**Finding the strain along the line at right angles to a shortest lattice vector under uniaxial stress that gives ZnSnSeS (single layer) a chosen minimum direct gap**

At which strain along the line at right angles to a shortest lattice vector under uniaxial stress does the minimum direct gap of ZnSnSeS (single layer) equal 0.69 eV, within 0.01 eV? Calculations with PBEsol in GPAW settle it. The search is limited to -2, -1, 0, +1 and +2 %. Runs cannot be made at any other setting.

First run: at 0 %, the value is 0.63 eV. That is too low. The direction is not yet known. A second run goes at +1 %. It gives 0.69 eV. That is close enough to 0.69 eV. No further runs are needed.